Screening of crystals that contain zinc for a given band gap

Objective: a band gap of 1.762 eV ± 0.070 eV among 8 crystals that contain zinc. Method: PBE+D3 in Quantum ESPRESSO 7.5, one candidate per run. All structures were first relaxed with PBEsol and then used as input.

The table below gives the mean atomic mass of every candidate, known in advance.

| candidate | structure | mean atomic mass (u) |
|---|---|---|
| Zn4SeS3 | Amm2 | 54.58 |
| Mg3Zn5SeS7 | P3m1 | 43.95 |
| ZnInAs | half-Heusler | 85.04 |
| Zn3Be2Se2S3 | R3m | 46.83 |
| ZnCu2SiSe4 | I-4 | 67.06 |
| MgZn2Te3 | P3m1 | 89.64 |
| ZnCu2SnSe2S2 | C2 | 66.66 |
| ZnCd2SeS2 | I-4m2 | 72.22 |

For crystals that contain zinc, earlier results link a higher mean atomic mass to a mostly smaller band gap. The next candidate is chosen on that basis.

The search begins with ZnCu2SnSe2S2, for which the result is 0.000 eV. Too low. Moving to a lower mean atomic mass, Mg3Zn5SeS7 (43.95 u) is calculated and yields 1.800 eV. The value agrees with 1.762 eV within tolerance, which identifies this crystal as the one being searched for.